Which of 11 crystals of space group P4/mmm has a bulk modulus of 34.67 GPa, within 5.00 GPa, is determined by calculating the bulk modulus for one candidate at a time with PET-OMat-S in UPET. For each candidate, the volume per atom has been obtained in earlier calculations. The values are as follows.

| candidate | volume per atom (Å³) |
|---|---|
| MnAl2Ni3 | 12.1 |
| Ba2VRuO6 | 13.0 |
| K3BaSe2Br | 41.5 |
| AgPd2Sn | 17.3 |
| SrCuO2 | 13.6 |
| Ni2AuSn | 14.8 |
| NbAl6W | 15.6 |
| MgTiPt2 | 15.9 |
| Sr2MnHgO4 | 17.7 |
| K2NbSbO6 | 13.2 |
| CoNi2RuSi8 | 13.7 |

Earlier results for crystals of space group P4/mmm show that those with a larger volume per atom mostly have a lower bulk modulus. For crystals of space group P4/mmm, this is used to guide the choice. The search starts with SrCuO2, which gives 109.44 GPa. A larger volume per atom is sought because the last value is too high. The candidate AgPd2Sn (17.3 Å³) is taken and gives 121.81 GPa. The value obtained for AgPd2Sn moved in the wrong direction, so the volume per atom alone does not decide the outcome. Further candidates are calculated. As the last value lies above the target, K3BaSe2Br, with a larger volume per atom of 41.5 Å³, follows. It yields 20.23 GPa. As the last value lies below the target, Sr2MnHgO4, with a smaller volume per atom of 17.7 Å³, follows. It yields 33.25 GPa. This crystal is therefore the one sought, and the search ends after four runs.